### Which of the crystals of space group P3m1 meets a target lattice parameter a

To find a lattice parameter a of 3.4968 Å, within 0.0400 Å, among 10 crystals of space group P3m1, we evaluate the candidates one at a time with rev-vdW-DF2 in VASP. The following table gives the known mean atomic mass of all candidates.

```
candidate	mean atomic mass (u)
Mo2TeSeS2	77.10
CdGeSe	88.00
TaMo3Te5Se3	111.98
MoSnSe3S	80.61
Si3Ge3Sn2	67.45
MoTeS	85.20
Ga3B2SbN6	36.38
NbSi5Ge3C3	40.60
PtMoSnS6	66.90
GaInTe2	109.94
```

For crystals of space group P3m1, earlier results link a higher mean atomic mass to a larger lattice parameter a in most cases, and the search relies on this link. For the first candidate, GaInTe2, the calculation gives 4.2277 Å. Too high, so we pick a crystal with a lower mean atomic mass. The choice is Si3Ge3Sn2, at 67.45 u, which gives 4.1251 Å. Since the value is too high, the search moves to Ga3B2SbN6, whose mean atomic mass is lower at 36.38 u. Its result is 2.9328 Å. Since the value is too low, the search moves to PtMoSnS6, whose mean atomic mass is higher at 66.90 u. Its result is 3.5090 Å. This crystal is the one the search looks for, so the search ends.